**Which crystal to pick among films that contain iron for a target net spin moment per atom**

Which of 12 films that contain iron has a net spin moment per atom of 1.7 μB, within 0.1 μB? The net spin moment per atom was calculated with PBE in CP2K, one candidate at a time. The crystal structures were relaxed beforehand with PBEsol, a different method from the one used for the values here.

The density of states near the Fermi level of each candidate is known from earlier calculations and listed below.

| candidate | crystal structure | film | DOS within 0.2 eV of the Fermi level (states/eV per atom) |
|---|---|---|---|
| Mn5Fe3Os2B10(100) | – | 7 Å, Os at the surface | 0.43 |
| V2Mn5Fe3B10(100) | – | 7 Å, V at the surface | 0.60 |
| Al2Fe3Ni5(101) | – | 10 Å, Al at the surface | 0.64 |
| MnFeCo(010) | – | 8 Å, Mn at the surface | 1.11 |
| FeCo3(111) | Cu3Au type | 4.0 Å | 1.29 |
| FeAg(111) | – | 9 Å, Fe at the surface | 1.24 |
| Fe3Ni2(001) | Immm | 6.6 Å | 0.95 |
| Al2Fe3Co5(110) | – | 10 Å, Al at the surface | 0.49 |
| Fe2Ni3PdB3(010) | – | 8 Å, Pd at the surface | 0.65 |
| Fe6AuPt(111) | – | 8 Å, Au at the surface | 1.09 |
| FeCo(010) | – | 8 Å, Fe at the surface | 0.85 |
| Fe3Ge(111) | Cu3Au type | 8.3 Å | 0.66 |

Earlier data on films that contain iron point the way here. Those with a higher density of states near the Fermi level mostly show a larger net spin moment per atom. The first candidate is MnFeCo(010), whose net spin moment per atom comes out at 2.5 μB. The result lies above the target. We therefore moved to a lower density of states near the Fermi level and tried Fe3Ge(111) (0.66 states/eV per atom), which gives 1.7 μB. That settles it. This crystal is the one looked for, after two runs in total.